## Searching among point defects in crystals that contain magnesium for a prescribed maximum gap near the Fermi level

To identify which of 10 point defects in crystals that contain magnesium reaches a maximum gap near the Fermi level of 3.86 eV within 0.10 eV, the maximum gap near the Fermi level is calculated candidate by candidate with HSE06 as implemented in the unnamed code.

The following table lists the candidates together with their distance to the site's neighbours, taken from earlier calculations.

| candidate | crystal structure | defect | mean distance to neighbours (Å) |
|---|---|---|---|
| Mg2AsN3 | Cmc2_1 | P-doped, cell of 48 atoms | 2.1493 |
| Mg2Zn2Hg3Te7 | Cm | 14.3% Sb | 2.7692 |
| MgTi2O5 | Cmcm | S-doped, cell of 48 atoms | 2.3580 |
| MgGa2SiN4 | I-42m | In-doped, cell of 40 atoms | 2.1096 |
| MgPSe3 | – | 12.5% Si, sheet | 2.2399 |
| Mg2SiO4 | P-3m1 | 12.5% In | 2.0479 |
| Mg2AlAgS4 | I-42m | Cu-doped, cell of 40 atoms | 2.3343 |
| La2MgHfO6 | P2_1/c | N-doped, cell of 40 atoms | 2.1509 |
| MgGeP2 | I-42d | 12.5% Pb | 2.5700 |
| MgCu2SiSe4 | Pmn2_1 | Sb-doped, cell of 32 atoms | 2.6294 |

The choice of candidates was guided by earlier results for point defects in crystals that contain magnesium, according to which those with a larger distance to the site's neighbours mostly show a smaller maximum gap near the Fermi level.

The first crystal examined is S-doped MgTi2O5, and its maximum gap near the Fermi level is 3.52 eV. The value is too low, and MgPSe3 with 12.5% Si, having a smaller distance to the site's neighbours of 2.2399 Å, is therefore examined. It gives 2.78 eV. Against the expected trend, MgPSe3 with 12.5% Si gives a value further from the target. Evidently the distance to the site's neighbours is not the sole factor, and further candidates are examined. To raise the result, a crystal with a smaller distance to the site's neighbours is selected: Mg2SiO4 with 12.5% In (2.0479 Å). Its calculation yields 3.80 eV. This crystal meets the target within the tolerance and is thus the one being looked for.